Which strain along [1-100] under uniaxial stress gives VWCN (P3m1) the volume per atom I want

To find the strain along [1-100] under uniaxial stress at which the volume per atom of VWCN (P3m1) comes to 9.740 Å³, give or take 0.007 Å³, I did a series of r2SCAN runs in VASP. I have -1.6, -0.8, 0, +0.8 and +1.6 % to choose from when setting up runs, and nothing in between.

At 0 % the result is 9.687 Å³.
The result so far is too low. Since stretching a crystal usually gives it more volume, I moved to +1.6 %, which gives 9.759 Å³.
The results at 0 % and +1.6 % fall on either side of the target. A run at +0.8 % gives 9.724 Å³.
Between +0.8 % and +1.6 % there is no further setting to try, and neither result is close enough to 9.740 Å³. The nearer of the two is +0.8 %, at 9.724 Å³. If the result changed linearly between them, the target would be reached near +1.17 %.

Here are all the runs described above, in the order I made them.

| strain (%) | volume per atom (Å³) |
|---|---|
| 0 | 9.687 |
| 1.6 | 9.759 |
| 0.8 | 9.724 |